## A search for Young's modulus among crystals of four elements

The aim is to find, among 11 crystals of four elements, one with a Young's modulus of 295.54 GPa, give or take 10.00 GPa. Candidates are calculated one by one with PET-MAD-S 1.6 in UPET 0.3.1.

The table below shows each candidate's mean nearest-neighbour distance, as found in earlier calculations.

```
candidate	structure	mean nearest-neighbour distance (Å)
CdHgSeS	Pmm2	2.589
HfTiTaN3	P3m1	2.177
TaV2Si3C6	P3m1	1.921
YAlGa2N4	Pm	1.941
Ti3Nb2V2N7	R3m	2.099
GaIn2As2N	Imm2	2.354
BaSrCdAs2	P3m1	3.012
NaCaLaCl6	P312	2.774
V3InCu3Pd	P4mm	2.616
NaScBi2Sb2	Amm2	3.118
AlGaBiN	Pmm2	2.160
```

For crystals of four elements, earlier data suggest the mean nearest-neighbour distance and the Young's modulus mostly move in opposite directions: a larger mean nearest-neighbour distance usually means a lower Young's modulus. This steers the search.

1. The search opens with NaCaLaCl6, and the result is 30.49 GPa.
2. Too low, so the next pick has a smaller mean nearest-neighbour distance. That is TaV2Si3C6, at 1.921 Å, and it comes out at 293.80 GPa.

This is the crystal we were looking for, found after two runs.